## Adjusting strain along [0001] under uniaxial stress to reach a given Fermi velocity in Cd (hcp)

For Cd (hcp), the strain along [0001] under uniaxial stress giving a Fermi velocity of 13.2 ×10⁵ m/s, within 0.1 ×10⁵ m/s, is located through PBEsol calculations in SIESTA. Calculations can be set up at -0.8, 0, +0.8 and +1.6 % and at no other settings.

The search begins at 0 %, with a result of 13.4 ×10⁵ m/s. This is too high, and one run does not show which direction lowers it. A second run at +1.6 % gives 13.9 ×10⁵ m/s. From a straight line through the last two points, the target lies near -0.64 %. At -0.8 %, the nearest setting, the result is 13.2 ×10⁵ m/s. The result lies within the tolerance, and no further runs are needed.